# Tuning ZrHf3Se8 (Amm2) to a chosen mean nearest-neighbour distance by varying the biaxial strain in the (001) plane

The question here is at which biaxial strain in the (001) plane the mean nearest-neighbour distance of ZrHf3Se8 (Amm2) reaches 2.638 Å, within 0.001 Å. We answer it with PBEsol calculations in the unnamed plane-wave code. Runs can be done at -1.5, -1, -0.5 and 0 %, but not at any setting in between or beyond.

We start at 0 % and get 2.652 Å. So far the value is too high. Since stretching a crystal usually moves its atoms apart, the next setting to try is -1 %, which gives 2.638 Å. This result is close enough, so no further runs are needed.